Using PBE in CP2K, runs at several settings of biaxial strain in the (0001) plane are made until the volume per atom of MgZn2O3 (P-3m1) lies within 0.030 Å³ of 10.428 Å³. The setting must be one of 0, +1.5, +3 and +4.5 %, as no other runs are possible.

To begin, 0 % is tried, giving 10.036 Å³. The value so far is too low. Since stretching a crystal usually gives it more volume, the next setting is +1.5 %, which gives 10.239 Å³. From the last two runs, a linear estimate gives about +2.9 %. Of the settings available, +3 % is nearest: 10.441 Å³. Since this lies within the tolerance of the target value, no further runs are needed.